The question is which strain along [001] under uniaxial stress brings the volume per atom of SnSe (rock salt) to 27.53 Å³, within 0.03 Å³. Runs with r2SCAN in the unnamed code are used to find it. The calculations are available only at the following settings: -1.5, -0.75, 0, +0.75 and +1.5 %.

A first calculation is made at +0.75 %. It yields 27.37 Å³. The last result was too low. The correction follows from the fact that stretching a crystal usually gives it more volume. The next run was made at +1.5 %. This gave 27.54 Å³. With 27.54 Å³ at +1.5 %, the target is reached. This took two runs. The setting for exactly 27.53 Å³, interpolated between the runs, is about +1.456 %.